### Searching crystals that contain tin for a target formation energy

Using VASP at the r2SCAN level, we looked for a crystal among 13 crystals that contain tin whose formation energy is -2.30 eV/atom, within 0.10 eV/atom, one calculation at a time.

Previous calculations provide the mean nearest-neighbour distance for every candidate, listed below.

| candidate | structure | mean nearest-neighbour distance (Å) |
|---|---|---|
| HfGeSn2O8 | Pmmm | 1.998 |
| GeSnO4 | R-3m | 1.768 |
| MgHgSn2As4 | I-4 | 2.623 |
| SnBi | Cmce | 3.156 |
| Li2AgSn | Heusler | 2.810 |
| Sc2SnSe4 | I-4m2 | 2.685 |
| Sn2Pb2TeSe2S | P4/mmm | 2.993 |
| Rb4Au7Sn2 | R-3m | 2.939 |
| Si2Sn | antifluorite | 2.825 |
| Hf2GeSnO8 | Pmmm | 1.971 |
| Li8SiSnO8 | Amm2 | 1.840 |
| LiAg2Sn | Heusler | 2.866 |
| Si4GeSnO12 | C2 | 1.642 |

Among earlier results for crystals that contain tin, those with a larger mean nearest-neighbour distance mostly have a higher formation energy, which guides the choice here.

The search starts with Hf2GeSnO8, giving -2.83 eV/atom. Since the value falls short, we chose HfGeSn2O8, with a larger mean nearest-neighbour distance of 1.998 Å, and obtained -2.35 eV/atom. This crystal matches the target of -2.30 eV/atom, and the search stops.